Among 8 crystals that contain tantalum, a crystal is sought whose formation energy lies within 0.0200 eV/atom of −0.2801 eV/atom. The formation energy is obtained candidate by candidate from PBEsol calculations in the unnamed plane-wave code.

For each candidate, the mean nearest-neighbour distance has been determined in earlier calculations. These values are as follows.

| candidate | structure | mean nearest-neighbour distance (Å) |
|---|---|---|
| HfTaVC2 | R3m | 2.15 |
| Ta2Mo2CN | I-4m2 | 2.09 |
| Ta3WSi2 | Fmm2 | 2.57 |
| TaAlN2 | P3m1 | 1.94 |
| Ta3NbO10 | Cm | 1.93 |
| Ta3WC4 | Pm-3m | 2.21 |
| HfTaV2Ge2 | P4mm | 2.59 |
| TaNb3Ru4 | Cmmm | 2.66 |

For crystals that contain tantalum, a larger mean nearest-neighbour distance has mostly been accompanied by a higher formation energy in earlier results. This relation is used to direct the search.

The first candidate is HfTaVC2, whose formation energy comes out as −0.6184 eV/atom.

Because the result is too low, a candidate with a larger mean nearest-neighbour distance followed, namely Ta3WC4 with 2.21 Å. The calculated value is −0.4530 eV/atom.

The result lies below the target. Accordingly, Ta3WSi2 was selected, whose mean nearest-neighbour distance of 2.57 Å is larger. Its calculation yielded −0.4897 eV/atom.

The result for Ta3WSi2 moved away from the target, contrary to the rule of thumb, which indicates that mean nearest-neighbour distance is not the only factor. The search continues. As the value is too low, the search moved to a larger mean nearest-neighbour distance, taking TaNb3Ru4 (2.66 Å). The outcome was −0.2707 eV/atom.

As this agrees with the target of −0.2801 eV/atom, the crystal in question is the one sought, found after four runs.